Step by step: choosing the pressure for a wanted lattice parameter c in HfTi2NbO8 (Pmmm)

Using MACE-MPA-0 in MACE, we will search for the pressure at which the lattice parameter c of HfTi2NbO8 (Pmmm) comes to 6.600 Å, allowing a deviation of 0.008 Å. Keep in mind that runs can only be done at the following settings: 0, 4, 8 and 16 GPa.

The first calculation, at 0 GPa, gives 6.764 Å. So far the value is too high. Since pressure usually shortens the lattice parameters, the next setting should lie on the side this points to, so we try 4 GPa. It gives 6.712 Å. From the last two runs, a linear estimate puts the target at roughly 12.6 GPa. We take 16 GPa, the nearest available setting, and obtain 6.595 Å. Since this lies within the tolerance, no further runs are needed.